Search among aluminium-doped crystals that contain selenium for a target substitution energy

The question is which of 10 aluminium-doped crystals that contain selenium has a substitution energy of -1.105 eV, within 0.040 eV. The substitution energy is calculated for one candidate at a time with MACE-MPA-0+D3(BJ) in MACE. For reference, change in volume per atom is listed below for all candidates, taken from calculations made earlier.

\begin{tabular}{lrrr}
\hline
candidate & crystal structure & defect & change in volume (\%) \\
\hline
Cu2ZnSnSe4 & I-4 & Al-doped, cell of 32 atoms & -1.6 \\
Ti2Sn2SeS7 & P3m1 & Al-doped, cell of 36 atoms & -1.9 \\
Sb2TeSeS & P2/m & Al-doped, cell of 40 atoms & -1.2 \\
GaIn3TeSe3 & P3m1 & Al-doped, cell of 32 atoms & -0.1 \\
ZrSe2 & CdI2 type & Al-doped, cell of 27 atoms & -0.4 \\
GaInSe2 & P-6m2 & Al-doped, cell of 32 atoms & 0.1 \\
GaIn3Se2S2 & P3m1 & Al-doped, −3\% biaxial strain in the (0001) plane, cell of 32 atoms & 0.0 \\
Hg2TeSe & R3m & Al-doped, cell of 28 atoms & -1.9 \\
ZrSnSe3S & P3m1 & Al-doped, cell of 24 atoms & -1.2 \\
In5AgSe4S4 & P-42m & Al-doped, cell of 28 atoms & -1.9 \\
\hline
\end{tabular}

Earlier results for aluminium-doped crystals that contain selenium show that those with a larger change in volume per atom mostly have a higher substitution energy. This was used to guide the choice of candidates. The first candidate is Al-doped GaInSe2, for which -0.183 eV is obtained. The value lies above the target, and a candidate with a smaller change in volume per atom is taken: Al-doped ZrSe2 (-0.4 %), which gives 2.667 eV. For Al-doped ZrSe2, the value moved away from the target, contrary to the rule of thumb. The change in volume per atom is therefore not the only factor, and the search goes on. With the result above the target, Al-doped Ti2Sn2SeS7 is calculated next, as its change in volume per atom of -1.9 % is smaller. This yields -1.072 eV. The target of -1.105 eV is met by Al-doped Ti2Sn2SeS7, with -1.072 eV. Three runs were needed.